Here, 10 crystals of space group Cm are candidates for an effective electron mass of 0.20 mₑ, with a tolerance of 0.02 mₑ. Their effective electron masses are calculated singly with PBEsol, run in VASP 6.6.1, until one fits. Earlier calculations provide the band gap of each candidate, as listed below.

| candidate | band gap (eV) |
|---|---|
| AlGa3InAs3P2 | 0.88 |
| Ba3HfAl2O8 | 2.73 |
| YScC3N6 | 2.01 |
| Zn5Te3Se2 | 1.02 |
| Ga3In3As2P4 | 0.33 |
| Mg2CdGe3O6 | 1.32 |
| Cd5Se2S3 | 0.72 |
| Sc3AlGaBN6 | 1.87 |
| Ga2Se2S | 0.50 |
| Al3Ga2P4N | 1.03 |

Previous results for crystals of space group Cm reveal that the band gap and the effective electron mass tend to rise together, those with a larger band gap mostly having a larger effective electron mass. This helps to narrow the search.

Beginning with Zn5Te3Se2, the effective electron mass is found to be 0.08 mₑ. Too low, then. Moving to a larger band gap leads to Mg2CdGe3O6 (1.32 eV), for which the calculation returns 0.50 mₑ. Linear estimation gives a band gap of about 1.11 eV for the target. Among the candidates left, Al3Ga2P4N lies nearest at 1.03 eV, and its result is 0.46 mₑ. The results gathered so far, read alongside the guiding rule, place the band gap of the sought crystal somewhere between 1.02 eV and 1.03 eV. No untested candidate sits within those bounds, and so the search ends here. The closest value came from Zn5Te3Se2, with 0.08 mₑ.